Which of 12 crystals of three elements has a transverse speed of sound of 1.98 km/s, within 0.07 km/s? I calculated the transverse speed of sound with PET-OMat-S in UPET, one candidate at a time. The table below lists the volume per atom for every candidate, taken from earlier calculations.

```
candidate	volume per atom (Å³)
RuWSi (half-Heusler)	16.490
CoNiPd2 (P2/m)	13.311
Pd6Si2Ge (P-62m)	14.783
InNiAu2 (P4/mmm)	16.880
TaSiC2 (P6_3mc)	12.399
Ga2CS (P3m1)	16.504
ScTaO4 (I4_1md)	12.158
Cd3SeS2 (P3m1)	27.361
CoNi4Pd5 (P-6m2)	13.320
GaInS3 (R3c)	20.824
ThAl8Pd4 (I4/mmm)	16.696
VMo3N4 (P-3m1)	9.763
```

Among crystals of three elements, earlier results suggest that a larger volume per atom mostly goes with a lower transverse speed of sound. That gave me a way to choose.

First up is Ga2CS, with a transverse speed of sound of 3.27 km/s. The result is above the target, so I picked GaInS3, whose volume per atom is larger at 20.824 Å³. It gives 1.99 km/s. That meets the target of 1.98 km/s, so this crystal is the one.